# Picking out a crystal of wanted maximum zone-centre phonon frequency without LO shift from crystals of three elements

We search 12 crystals of three elements for one with a maximum zone-centre phonon frequency without LO shift of 191.3 cm⁻¹, within 20.0 cm⁻¹, computing candidates one by one with SevenNet-l3i5 in SevenNet 0.13.0. Earlier calculations give the mean nearest-neighbour distance of each candidate, listed below.

\begin{tabular}{lrr}
\hline
candidate & structure & mean nearest-neighbour distance (Å) \\
\hline
Ba3CaSi8 & Cmmm & 2.7165 \\
SiGe6O8 & P6\_3mc & 1.8450 \\
InAuO & P-42m & 2.1274 \\
ZnAl2O4 & spinel & 1.9393 \\
Cs2RbCl3 & I4/mmm & 3.4194 \\
ScAl3O6 & Cm & 1.8232 \\
Sc3In2N5 & C2/m & 2.2826 \\
NbW2Mo2 & Cm & 2.7046 \\
CaMnF4 & I4/mcm & 2.1771 \\
TiPbN2 & P-6m2 & 2.2172 \\
TiCuSb & P6\_3/mmc & 2.6966 \\
Mg5Zn2O7 & I4/mmm & 2.1330 \\
\hline
\end{tabular}

Guiding the search is a trend seen earlier in crystals of three elements, whose members with a larger mean nearest-neighbour distance mostly show a lower maximum zone-centre phonon frequency without LO shift. The first candidate is TiPbN2, with a maximum zone-centre phonon frequency without LO shift of 429.1 cm⁻¹. With the result too high, we turn to TiCuSb, which has a larger mean nearest-neighbour distance (2.6966 Å). Result: 199.6 cm⁻¹. This crystal is the one sought, so the search ends after two runs.